Task: find the thickness of a film with (010) faces at which the ionisation energy of AlBN2 (Pmc2_1) reaches 6.129 eV, within 0.040 eV. Calculations with PBE in the unnamed code answer this. Runs are possible only at 5, 10.1, 15.1 and 20.1 Å.

A first calculation at 20.1 Å returns 5.219 eV. Already at an end of the range, the first run gave a value that is too low. That leaves settings on one side only. Next is 10.1 Å, which gives 5.228 eV.

The change helped but did not suffice. At 5 Å, further along, the value is 6.112 eV. This lies within the tolerance. Done in three runs.